### Mean nearest-neighbour distance of SiPbC2 (P3m1) as a function of biaxial strain in the (10-10) plane

The aim was to find the biaxial strain in the (10-10) plane at which the mean nearest-neighbour distance of SiPbC2 (P3m1) reached 1.991 Å, within 0.001 Å. This was answered with PW91 calculations in SIESTA 5.4.2. The set of settings was fixed in advance at -1.5, -1, -0.5 and 0 %, so runs could be made at these values only.

A first run at 0 % gave 2.003 Å.

So far the value had been too high. It is known that stretching a crystal usually moves its atoms apart. On that basis -0.5 % was chosen next, and it gave 1.997 Å.

A straight line through the last two runs reached the target at about -1.00 %. The nearest setting available, -1 %, gave 1.991 Å.

With this the target was reached within the tolerance. The search took three runs in total.